## Finding a crystal with a set volume per atom among crystals of space group Cmcm

One of 11 crystals of space group Cmcm is wanted whose volume per atom is 21.01 Å³ within 0.40 Å³. The volume per atom comes from PBE+D3(BJ) runs in VASP, one crystal per run. The mean atomic mass of each candidate, known beforehand, is listed below.

```
candidate	mean atomic mass (u)
Ta2O5	63
LiHO	8
MgGe2O5	31
NaNbSe2O7	35
CeTe3	131
AuO2	76
SiPbO3	57
NbAuSe2O7	51
V2O5	26
PbGeO3	66
W3MoSe8	107
```

The mean atomic mass serves as a guide here, since earlier results for crystals of space group Cmcm show that a higher mean atomic mass mostly comes with a larger volume per atom. The first candidate is CeTe3, with a volume per atom of 29.82 Å³. Too high, so next comes a crystal with a lower mean atomic mass: AuO2, at 76 u. It gives 13.92 Å³. A straight line through the last two results gives a target mean atomic mass of about 101 u. W3MoSe8, at 107 u, is the closest one left and yields 19.84 Å³. The search for the target of 21.01 Å³ ends without a result. Based on the results and the guiding rule, the mean atomic mass should be between 107 u and 131 u. None of the untried candidates has a value there. The best result was 19.84 Å³, for W3MoSe8.